I want to find the biaxial strain in the (010) plane at which Al8Cu3Ir (C222) has a mean nearest-neighbour distance of 2.5574 Å, within 0.0030 Å. For this, I run PET-OMAD-S calculations in UPET. The set of settings I can compute is fixed to -3, -1.5, 0, +1.5 and +3 %, and no other setting can be checked.

The first run, at 0 %, gives 2.5286 Å.

The last run left the value too low. Given that stretching a crystal usually moves its atoms apart, the next setting should be +1.5 %. With it I get 2.5457 Å.

The linear estimate from the last two runs is about +2.5 %. The closest setting is +3 %. It gives 2.5588 Å.

This is within the tolerance, so I stop here.